For SrCaTi2O6 (Pmm2), the strain along [100] under uniaxial stress is varied until the calculated mean nearest-neighbour distance equals 2.030 Å within 0.001 Å. All runs use MACE-MPA-0 in MACE. Calculations are available only at the settings 0, +0.75, +1.5 and +2.25 %.

A first calculation at 0 % gives a value of 2.027 Å.
The value so far is too low. Since stretching a crystal usually moves its atoms apart, the next run used +0.75 %, which gave 2.031 Å.
That result is within the tolerance, and the search is complete after two runs.
Exactly 2.030 Å would correspond, by interpolation between the runs, to about +0.562 %.